**Selecting from crystals of space group Imm2 by maximum zone-centre phonon frequency without LO shift**

This example searches 14 crystals of space group Imm2 for a maximum zone-centre phonon frequency without LO shift of 648 cm⁻¹, within 20 cm⁻¹. Using GPAW with PBEsol, we calculate the candidates one by one. The table below lists the bulk modulus of each candidate, taken from earlier calculations.

| candidate | bulk modulus (GPa) |
|---|---|
| In3Sb2As | 48 |
| In5SbAs4 | 54 |
| Si3GeSn2 | 68 |
| Al2BSbAs2 | 80 |
| In3Sb2P | 50 |
| Zn3Te2Se | 55 |
| CsTlP2S6 | 10 |
| Si2Ge3Sn | 71 |
| Ta2AsP | 206 |
| Al3AsP2 | 82 |
| TaMoC2 | 333 |
| Al3SbAs2 | 65 |
| MgZn2Se3 | 59 |
| GaIn2Sb3 | 47 |

Among crystals of space group Imm2, earlier results show a general pattern: where the bulk modulus is higher, the maximum zone-centre phonon frequency without LO shift is mostly higher as well. This helps guide the search.

Our first choice is Si3GeSn2, and its maximum zone-centre phonon frequency without LO shift turns out to be 428 cm⁻¹. That is too low, so the next candidate should have a higher bulk modulus: Ta2AsP, at 206 GPa. It gives 387 cm⁻¹. With Ta2AsP, the value moved away from the target rather than towards it. The bulk modulus alone does not decide the outcome, so the search goes on. As the value falls short of the target, a crystal with a higher bulk modulus is chosen next. This is TaMoC2, at 333 GPa, and the result is 640 cm⁻¹. Since the result lies within the tolerance of the target, this is the crystal we were searching for.